## Finding the pressure that gives ZrHfSe2O2 (Pmm2) a chosen lattice parameter c

At which pressure does the lattice parameter c of ZrHfSe2O2 (Pmm2) reach 7.4065 Å, within 0.0100 Å? Calculations with PBEsol in Quantum ESPRESSO answer this. The choice is limited to 0, 2, 4, 6 and 8 GPa, since runs are possible only there.

The first result, at 0 GPa, is 7.5713 Å. The value so far is too high. Since pressure usually shortens the lattice parameters, the next setting is 2 GPa, which gives 7.5093 Å.

Through the last two results, a straight line meets the target at about 5.3 GPa, so the next run is at 6 GPa. It gives 7.4008 Å. The result is within the tolerance, and no further run is needed.